Selection of a crystal with a required minimum direct gap from crystals that contain oxygen

This entry records the search for a crystal, among 9 crystals that contain oxygen, with a minimum direct gap of 4.40 eV, within 0.10 eV. The minimum direct gap is calculated with PBEsol+D3(BJ) in VASP, one candidate at a time. The crystal structures had been relaxed with PBE before these calculations were performed. The values of the mean atomic mass, known beforehand for all candidates, are given in the table below.

```
candidate         mean atomic mass (u)
Mg6ZnO7 (R-3m)                    23.1
In2SiGeO7 (Cm)                    40.2
Zn2Al3InO8 (Cm)                   32.5
MgZn4SnO6 (P3m1)                  41.7
MgZn4CdO6 (P3m1)                  41.2
AlInO3 (Cc)                       38.0
SiGe2SnO8 (P2/m)                  35.0
AlInO3 (C2/m)                     38.0
MgO (rock salt)                   20.2
```

The search is guided by earlier results for crystals that contain oxygen: in these, a higher mean atomic mass is mostly accompanied by a smaller minimum direct gap. AlInO3 (C2/m) is taken as the starting candidate, and its minimum direct gap is found to be 2.33 eV. This lies below the target. With its lower mean atomic mass of 20.2 u, MgO is calculated next and gives 4.34 eV. The deviation from the target is within the tolerance, which identifies this crystal as the one sought.